## Locating the pressure at which LiMg (CsCl type) attains a target lattice parameter a

Calculations with revPBE (VASP 6.6.1) are used to find the pressure that brings the lattice parameter a of LiMg (CsCl type) to 3.41 Å, within 0.01 Å. Calculations are available only at the following settings: 0, 1.5, 3 and 6 GPa.

An initial run at 0 GPa gives 3.47 Å.

The result so far is too high. Given that pressure usually shortens the lattice parameters, 1.5 GPa is chosen next and yields 3.41 Å. The target of 3.41 Å is thus reached within tolerance after two runs.